We searched 13 crystals of space group Cm for a formation energy of -0.672 eV/atom within 0.030 eV/atom, running PBE+D3(BJ) in GPAW on one candidate at a time. Earlier calculations had given the volume per atom for every candidate, as listed below.

| candidate | volume per atom (Å³) |
|---|---|
| Sc2BiSbTe2Se4 | 26.51 |
| Al2Ga3As2P3 | 21.48 |
| TiSnSe3S | 22.85 |
| In6Te2SeS3 | 29.42 |
| GaIn2Se2S | 26.68 |
| In3Sb3Te4SeS4 | 26.56 |
| In2TeSe | 32.02 |
| NbReWS6 | 17.47 |
| Mo5Te3Se7 | 21.03 |
| W2Se3S | 19.22 |
| GaInSb2Te2Se4 | 26.18 |
| In3Se2S | 28.02 |
| Hf2Se3S | 23.58 |

For crystals of space group Cm, a larger volume per atom had mostly come with a higher formation energy in earlier results, so the search followed that trend.

We started with NbReWS6, which gave -0.999 eV/atom.

Since the result was too low, we chose Mo5Te3Se7, with a larger volume per atom of 21.03 Å³. It gave -0.549 eV/atom.

From a straight line through the two latest results, the target lay near a volume per atom of 20.06 Å³. We took W2Se3S, at 19.22 Å³, and obtained -0.660 eV/atom.

It met the target of -0.672 eV/atom, so no further crystals were examined.